The task is to find the pressure at which ZrAg (P4/nmm) has a c-axis product of resistivity and mean free path of 14.910 ×10⁻¹⁶ Ω m², within 0.050 ×10⁻¹⁶ Ω m². I use PBEsol calculations in VASP for it. The available runs cover 0, 3, 6, 9 and 12 GPa, with nothing in between.

The first run, at 0 GPa, gives 15.371 ×10⁻¹⁶ Ω m². The first run was made at an extreme of the available settings, and the value obtained was too high. Only the settings on one side therefore remain, and 6 GPa is taken next. It gives 14.936 ×10⁻¹⁶ Ω m². This lies within the tolerance, so I stop the search.